Using MACE-MPA-0 in MACE 0.3.16, we searched for the biaxial strain in the (001) plane that brings the mean nearest-neighbour distance of Mg2Zn3O5 (Cm) to 2.003 Å, with a tolerance of 0.001 Å. Our runs are restricted to -2.4, -1.2, 0, +1.2 and +2.4 %, which means any answer must come from among these points.

The first run, at 0 %, gave 1.991 Å. The value obtained so far was too low, and since stretching a crystal usually moves its atoms apart, the search moved to +2.4 %, which gave 2.003 Å. This lies within the tolerance, so the search ended here after two runs.